On finding a specified ionisation energy among single layers

This section searches 11 single layers for an ionisation energy of 6.602 eV within 0.100 eV, calculating one candidate at a time with PBE in VASP 6.6.1. Earlier calculations provide the band gap for all candidates. These values are collected below.

| candidate | band gap (eV) |
|---|---|
| FeAu2SiS4 | 0.272 |
| GeP | 1.613 |
| Zn3Si2GeCl18 | 2.416 |
| CdPO3 | 1.353 |
| Sn4Te3Se | 0.764 |
| Hf3TeSeS4 | 0.799 |
| CrS2 | 0.939 |
| ZrHfTiSnS8 | 0.757 |
| Ge4Te3Se | 0.885 |
| Bi4Te3S3 | 0.499 |
| BTeCl | 2.348 |

The selection relies on a trend found earlier for single layers: a larger band gap mostly accompanies a higher ionisation energy.

Starting with Bi4Te3S3, one obtains 5.563 eV. This is too low, so a crystal with a larger band gap is taken next: CdPO3, with a band gap of 1.353 eV. It gives 7.607 eV. A straight line through the two latest results reaches the target at a band gap near 0.933 eV. With 0.939 eV, CrS2 is the nearest remaining candidate and gives 5.841 eV. For the target of 6.602 eV, the required band gap lies between 0.939 eV and 1.353 eV, as follows from the results collected and the rule applied in the search. No untried candidate has a band gap within these bounds, so the search closes with no match. The closest result was that of CrS2, 5.841 eV.